# Finding the biaxial strain in the (001) plane at which ThPd (Pnma) reaches a target mean nearest-neighbour distance

The task is to bring the mean nearest-neighbour distance of ThPd (Pnma) to 2.936 Å, within 0.001 Å, by changing the biaxial strain in the (001) plane. Each run is a PBEsol calculation in the unnamed code. We can only run the calculation at 0, +0.5, +1 and +1.5 %. No other settings are available.

The first setting is 0 %. It gives 2.949 Å.

The first setting lies at the end of the range. Its value is too high. So the search continues on the one side that is left, with +1 %. This gives 2.936 Å.

The result lies within the tolerance of the target value. We stop.